Screening iodine-doped crystals for a target substitution energy

Target: a substitution energy of 0.64 eV within 0.04 eV, among 10 iodine-doped crystals. Each candidate is calculated in turn with PBEsol in VASP.

Below are the distances to the site's neighbours of all candidates, as calculated earlier.

```
candidate     crystal structure                            defect  mean distance to neighbours (Å)
Cd3TeS2                  Cmc2_1         I-doped, cell of 36 atoms                           3.0347
Bi2Sb2Te3Se3                  –  I-doped, sheet, cell of 20 atoms                           3.2924
MnSe                       R-3m         I-doped, cell of 28 atoms                           2.9353
PbPSe3                   P2_1/c         I-doped, cell of 40 atoms                           2.8587
MgHgTeSe                    R3m         I-doped, cell of 32 atoms                           3.0464
Mg4TeS3                    P3m1         I-doped, cell of 32 atoms                           2.9979
Be3CdSe3S                   R3m         I-doped, cell of 32 atoms                           2.6533
Zn3HgTe2S2                 P3m1         I-doped, cell of 48 atoms                           2.9239
Li2Mg3As2Se              P4/mmm         I-doped, cell of 32 atoms                           2.8805
Na3AsSe3                  P2_13         I-doped, cell of 28 atoms                           3.0264
```

In earlier results for iodine-doped crystals, distances to the site's neighbours and substitution energies mostly move in opposite directions: a larger distance to the site's neighbours usually means a lower substitution energy. This guides the choice. First candidate: I-doped Zn3HgTe2S2, 0.35 eV. Below the target, so a smaller distance to the site's neighbours is tried next. I-doped PbPSe3, at 2.8587 Å, gives 0.63 eV. This crystal is the one looked for, and the search ends here.